### Locating the biaxial strain in the (001) plane at which ZnO (zinc blende) attains a given lattice thermal conductivity at 300 K

To establish the biaxial strain in the (001) plane that gives ZnO (zinc blende) a lattice thermal conductivity at 300 K of 50.6 W/(m K) (tolerance 0.2 W/(m K)), a series of PET-OMat-S+D3(BJ) calculations was performed with UPET. Runs are available at -1.2, 0, +1.2 and +2.4 % and at no other settings.

At −1.2 %, the initial run gave a value of 54.4 W/(m K). An extreme setting was used for the first run, and its value exceeded the target. The remaining candidates therefore all lay to one side of it. Moving to 0 % gave 54.1 W/(m K). As the shift was in the right sense but too small, the search continued to +2.4 %, where the value was 50.5 W/(m K). With this value inside the tolerance, the search was concluded. Interpolating between the runs, exactly 50.6 W/(m K) would be reached at about +2.33 %.

A complete record of these runs, given in the order in which they were performed, appears in the table below.

\begin{tabular}{lr}
\hline
strain (\%) & lattice thermal conductivity at 300 K (W/(m K)) \\
\hline
-1.2 & 54.4 \\
0 & 54.1 \\
2.4 & 50.5 \\
\hline
\end{tabular}